**Screening crystals with the antifluorite structure for a target longitudinal speed of sound**

We seek a crystal with a longitudinal speed of sound of 9.2 km/s, within 0.2 km/s, among 8 crystals with the antifluorite structure. Each candidate is calculated in turn with r2SCAN, using VASP. For each candidate the mean atomic mass is known in advance, as listed below.

| candidate | mean atomic mass (u) |
|---|---|
| Rh2Sb | 109.2 |
| Al2Ru | 51.7 |
| Mg2Si | 25.6 |
| Ba2Si | 100.9 |
| Sr2Si | 67.8 |
| Ca2Si | 36.1 |
| Mg2C | 20.2 |
| Rh2Bi | 138.3 |

In crystals with the antifluorite structure, the longitudinal speed of sound and the mean atomic mass have mostly varied in opposite directions in earlier results. The search relies on this tendency when choosing candidates. For the first candidate, Al2Ru, the longitudinal speed of sound is 6.1 km/s. The result is below the target. Moving to a lower mean atomic mass leads to Mg2C, whose mean atomic mass is 20.2 u. The calculation gives 9.3 km/s. This crystal is therefore the one sought, and the search ends.